Target: a mean nearest-neighbour distance of 2.5088 Å, within 0.0200 Å, from a pool of 12 crystals that contain platinum. Each run covers one candidate, using PBEsol in Quantum ESPRESSO.

Each candidate's mean atomic mass is known beforehand and given below.

```
candidate           mean atomic mass (u)
Hg2Pd3PtTe6 (C2/m)                140.09
Cs2PtC2 (P-3m1)                    96.98
Hg4Pt (Im-3m)                     199.49
CuPtMo6 (Pm-3)                    104.29
PtRhMo6 (Pm-3)                    109.21
MnFePdPt (Cmmm)                   103.07
Ni2Pt2SiGe3 (Pm)                   94.19
CsRbPtI6 (F-43m)                  130.54
Mn3Pt2Re3 (P-6m2)                 139.20
PtPb (NiAs type)                  201.14
PtIrSiGe (P2_1/m)                 122.00
NbPt4MoSi6 (Pm)                    94.81
```

Earlier results for crystals that contain platinum show that those with a higher mean atomic mass mostly have a larger mean nearest-neighbour distance. This guides the choice of candidates. First up is PtPb: 2.7814 Å. With the result too high, we turn to Hg2Pd3PtTe6, which has a lower mean atomic mass (140.09 u). Result: 2.6692 Å. The value lies above the target. Next is PtRhMo6, whose mean atomic mass of 109.21 u is lower, and it gives 2.5298 Å. A straight line through the last two results puts the target at a mean atomic mass of about 104.56 u. Of the candidates left, CuPtMo6 comes nearest with 104.29 u, and it gives 2.4949 Å. The search is therefore over: this crystal meets 2.5088 Å.